### A wanted elastic constant C11 among crystals that contain selenium

The search is among 11 crystals that contain selenium. The target is an elastic constant C11 of 163 GPa, within 3 GPa. Calculations are made singly, with PBE+D3(BJ) in VASP 6.6.1. Values of volume per atom from earlier calculations are available for all candidates. They are shown here.

| candidate | structure | volume per atom (Å³) |
|---|---|---|
| BiAsTeSe2 | R3m | 26.63 |
| ZrHfSe3S | P3m1 | 23.63 |
| SnSe2 | P6_3mc | 25.52 |
| Al2TeSe | R3m | 27.39 |
| SnSeS | R3m | 22.58 |
| MoTeSe | P-6m2 | 21.82 |
| GaSe | P-6m2 | 24.42 |
| GaInSe2 | R3m | 26.81 |
| ZrHf2Se5S | P3m1 | 23.83 |
| Ga3InSe4 | P3m1 | 25.69 |
| WTeSe | P-6m2 | 21.96 |

Earlier results for crystals that contain selenium show that those with a larger volume per atom mostly have a lower elastic constant C11. This is used to guide the choice. The first choice is SnSeS, with a result of 108 GPa. The value is too low. The next candidate, MoTeSe, has a smaller volume per atom (21.82 Å³). For it, 161 GPa is obtained. The target of 163 GPa is met by this crystal. The search stops here.